Which of 11 crystals that contain cobalt has a net spin moment per atom of 0.98 μB, within 0.03 μB? Candidates are calculated one after another with MS2 in VASP. Relaxed structures served as input, obtained beforehand with PBE. Below, the density of states near the Fermi level of each candidate is given as found in earlier calculations.

| candidate | DOS within 0.2 eV of the Fermi level (states/eV per atom) |
|---|---|
| TiCo4W (F-43m) | 0.894 |
| AlCo (R-3m) | 0.612 |
| FeCo (CsCl type) | 0.472 |
| InCoAu2Sn (P3m1) | 0.531 |
| CoPtSiGe (Pmm2) | 0.238 |
| CoNi2PtB2 (Fmm2) | 0.591 |
| AlCo2Ni (P-6m2) | 0.700 |
| Al2CoNi (P4/mmm) | 0.274 |
| CoIrSiGe (Pmm2) | 0.408 |
| AlCo2Cu (P-6m2) | 0.440 |
| Co6WMo (P-6m2) | 0.572 |

Within crystals that contain cobalt, earlier results link a higher density of states near the Fermi level to a larger net spin moment per atom in most cases, which guides the choice of candidates. The first candidate is CoNi2PtB2, with a net spin moment per atom of 0.22 μB. Since the result falls short of the target, TiCo4W follows, its density of states near the Fermi level being higher at 0.894 states/eV per atom. The result is 0.96 μB. This is the crystal the search was looking for, found after two runs.